The task: find the share of Zn replaced by Al at which ZnO (wurtzite) has a lattice parameter c of 5.209 Å, give or take 0.001 Å. Calculations with r2SCAN+rVV10, run in the unnamed plane-wave code, will answer it. Before you choose, check which settings are available. The calculations exist only for 0, 4.17, 6.25 and 12.5 %.

Starting at 12.5 %, the result is 5.221 Å. Because we started at an extreme setting and the result was too high, there is only one direction left to go. Next comes 4.17 %, which gives 5.204 Å. A straight line through the last two runs reaches the target at about 6.6 %. The nearest available setting is 6.25 %, which gives 5.209 Å. This result is close enough to the target of 5.209 Å, and the search stops here after three runs.